For LiCoO2 (R-3m), the biaxial strain in the (0001) plane is sought at which the basal-plane lattice thermal conductivity at 300 K equals 33.7 W/(m K), within 0.9 W/(m K). Calculations with PBEsol, carried out in VASP, provide the answer. The available settings are restricted to -1.2, 0, +1.2 and +2.4 %, and no intermediate values can be computed.

At 0 %, the starting point, the result is 39.8 W/(m K). The result lies above the target. To establish which way to move, a second run is made at +2.4 %, yielding 28.2 W/(m K). Drawing a straight line through the two most recent results, one expects the target at roughly +1.3 %. At +1.2 %, the nearest setting to this, the value is 33.4 W/(m K). It agrees with the target of 33.7 W/(m K) within the tolerance, which concludes the search.

The table below records each run in the sequence in which it was performed.

```
strain (%),basal-plane lattice thermal conductivity at 300 K (W/(m K))
0,39.8
2.4,28.2
1.2,33.4
```